### Tuning the density of B2AsN (P-4m2) by biaxial strain in the (110) plane

We searched for the biaxial strain in the (110) plane that brought the density of B2AsN (P-4m2) to 4.889 g/cm³, to within 0.007 g/cm³, using PBEsol calculations in VASP. Only a fixed set of settings was available for the simulations: -1, -0.5, 0, +0.5 and +1 %.

At 0 %, the starting point, the result was 4.854 g/cm³.

With the current value too low, the search drew on a basic fact: stretching a crystal usually lowers its density. Following it, the next run was made at -0.5 % and gave 4.888 g/cm³.

This result fell within the tolerance, so no further runs were needed. In all, the search took two runs.